Target: a formation energy of -0.338 eV/atom, within 0.040 eV/atom, among 11 crystals of space group Fd-3m. Candidates are calculated one at a time with PBE in VASP.

For each candidate, the mean nearest-neighbour distance is already available from earlier calculations. Values are listed below.

```
candidate  mean nearest-neighbour distance (Å)
NaAu                                      2.99
CsAlS2                                    2.72
LiIn                                      2.99
NaIn                                      3.23
Hg2Ru2O7                                  2.02
NaAg                                      3.05
Sn2SeS                                    2.96
NaTl                                      3.33
CoPd                                      2.66
AgSbO3                                    2.12
Zn3Ni2Si                                  2.42
```

For crystals of space group Fd-3m, earlier results indicate that mean nearest-neighbour distances and formation energies mostly rise together. Candidates are chosen accordingly.

Hg2Ru2O7 is calculated first: -0.724 eV/atom. That is too low. Next comes a crystal with a larger mean nearest-neighbour distance: Zn3Ni2Si, at 2.42 Å. It gives -0.327 eV/atom. This is the crystal that was sought. The search ends.